Calculations with PBEsol, performed in VASP 6.6.1, are used to find the strain along [111] under uniaxial stress that brings the mean nearest-neighbour distance of Fe (bcc) to 2.414 Å within 0.003 Å. The settings accessible to the calculations are restricted to -2.4, -1.6, -0.8 and 0 %.

The search is started at -2.4 %, which yields 2.354 Å. Because stretching a crystal usually moves its atoms apart, and the current value is too low, the search was moved to -0.8 %. There, 2.392 Å was obtained. A straight line through the last two results reaches the target at about +0.13 %. The nearest available setting, 0 %, gives 2.412 Å. This result meets the target within the tolerance. The search was accordingly concluded, three runs having been made in all.

A complete list of the runs, arranged in the sequence in which they were carried out, is given in the table below.

```
strain (%)  mean nearest-neighbour distance (Å)
-2.4                                      2.354
-0.8                                      2.392
0                                         2.412
```